Calculations with optB88-vdW in CP2K are used to find out at which biaxial strain in the (0001) plane the minimum direct gap of ZnSiN2 (R3m) equals 0.95 eV, to within 0.01 eV. The set of settings for which runs can be carried out is fixed to -3, -2, -1 and 0 %.

The starting point is -1 %, and the result there is 0.84 eV.

The value is too low. Since one run alone does not tell which direction raises it, a second run follows at -2 %, giving 0.91 eV.

The last two results define a straight line that reaches the target at about -2.6 %. Since the closest setting available is -3 %, the next run uses it and gives 0.95 eV.

That is close enough to the target of 0.95 eV, and the search stops after three runs.

For reference, the following table gives each run in sequence, as it was performed.

```
strain (%)  minimum direct gap (eV)
-1                             0.84
-2                             0.91
-3                             0.95
```